# Locating a prescribed density within a set of crystals of space group P3m1

The question is which of 8 crystals of space group P3m1 has a density of 5.11 g/cm³, to within 0.20 g/cm³. Candidates are calculated one after the other with PET-OMat-S in UPET.

The table below lists the candidates together with their mean atomic mass, which is already known.

```
candidate   mean atomic mass (u)
Al4As3P                    45.46
YAuS2                      87.50
Zr2HfCN2                   66.83
CdHgTeS                   118.16
Ga2InBiAs2                102.18
FeCoPd                     73.73
Mg3CdO4                    31.17
Si3Sn                      50.74
```

In crystals of space group P3m1, the density has mostly increased with the mean atomic mass in earlier results. The search relies on this tendency when choosing candidates.

First, Si3Sn is examined. Its density is 3.52 g/cm³. Too low a value calls for a higher mean atomic mass. The candidate FeCoPd, with 73.73 u, is calculated next and gives 9.50 g/cm³. Drawing a straight line through the two latest results gives a mean atomic mass of roughly 56.85 u. Among those left, Zr2HfCN2 lies nearest, at 66.83 u. It yields 9.02 g/cm³. The search ends without a match. The results so far and the rule that guided the search put the mean atomic mass of the wanted crystal between 50.74 u and 66.83 u. None of the untried candidates falls in that range. The closest result was that of Si3Sn, at 3.52 g/cm³.